## Screening crystals of three elements by maximum zone-centre phonon frequency without LO shift

The question was which of 11 crystals of three elements has a maximum zone-centre phonon frequency without LO shift of 154.8 cm⁻¹, within 10.0 cm⁻¹. The maximum zone-centre phonon frequency without LO shift had to be calculated with LDA in GPAW 26.7.0 for one candidate at a time.

As a starting point, here are the volumes per atom of the candidates from earlier calculations.

| candidate | volume per atom (Å³) |
|---|---|
| Hg4SeS3 (P3m1) | 25.505 |
| NbGaO4 (P2/c) | 10.371 |
| BaTiO3 (cubic perovskite) | 12.290 |
| GaInP2 (P3m1) | 22.265 |
| NaCdP (P6_3mc) | 23.866 |
| Be2BiI (P3m1) | 24.370 |
| SrClF (half-Heusler) | 21.299 |
| W2MoSi6 (C222) | 13.087 |
| CaMoS4 (I4_1/a) | 22.197 |
| GeSnTe2 (Cm) | 27.613 |
| Ba2SnS3 (P-3m1) | 28.521 |

For crystals of three elements, earlier results indicate that the maximum zone-centre phonon frequency without LO shift is mostly lower where the volume per atom is larger. The choice of candidates followed this. The first candidate was BaTiO3, for which the maximum zone-centre phonon frequency without LO shift came out as 477.8 cm⁻¹. Since this exceeds the target, I turned to a crystal with a larger volume per atom, namely NaCdP (23.866 Å³), and obtained 291.6 cm⁻¹. As the value was too high, I moved to GeSnTe2, whose volume per atom of 27.613 Å³ is larger. It gave 150.5 cm⁻¹. This result, 150.5 cm⁻¹ for GeSnTe2, is within the tolerance, so the search ended after three runs.